We want the density of H3C8NOF2 (P2_1/c) to come to 2.06 g/cm³, within 0.02 g/cm³, by changing the pressure. Calculations with optPBE-vdW in VASP show when it does. Keep in mind that runs can be done at 0, 2, 4 and 6 GPa and nowhere in between.

A first run at 0 GPa gives 1.79 g/cm³. The value is too low. Since pressure raises the density, the next setting to try is 4 GPa, which gives 2.07 g/cm³. The result is within the tolerance, so no more runs are needed. The search took two runs. For exactly 2.06 g/cm³, interpolation between the runs gives about 3.86 GPa.